### Step by step: setting the band gap of Si (diamond) with the thickness of a hydrogen-capped film with (001) faces

We look for the thickness of a hydrogen-capped film with (001) faces at which Si (diamond) has a band gap of 1.49 eV. A result within 0.05 eV of this counts as a match. All runs use PBE in Quantum ESPRESSO 7.5. These calculations did not relax the structures themselves. The structures had already been relaxed with PBEsol. We cannot choose any setting we like here. The only ones we can run are 5.4, 8.2, 10.9 and 13.6 Å.

We begin at 5.4 Å. This first run gives 2.01 eV.

A value that is too high at an extreme setting narrows the search a good deal: only the settings on one side are left. Following this, we move on to 10.9 Å. The calculation gives 1.19 eV.

Since the target is between what we found at 5.4 Å and at 10.9 Å, we next run at 8.2 Å, which sits between these settings. The result is 1.49 eV.

This is close enough to the target of 1.49 eV, so the search ends after three runs.